This brief looks for the strain along [110] under uniaxial stress at which BeS (zinc blende) has a volume per atom of 14.21 Å³, to within 0.01 Å³. The calculations use PET-OMAD-S and are run with UPET 0.3.1. For reference, the available settings are -0.5, 0, +0.5 and +1 %, and no others.

A first run is made at 0 %. The result is 14.17 Å³. The value so far is too low. Since stretching a crystal usually gives it more volume, the next run moves to +0.5 %, which gives 14.21 Å³. With this, the target of 14.21 Å³ is reached within the tolerance, and no further runs are needed.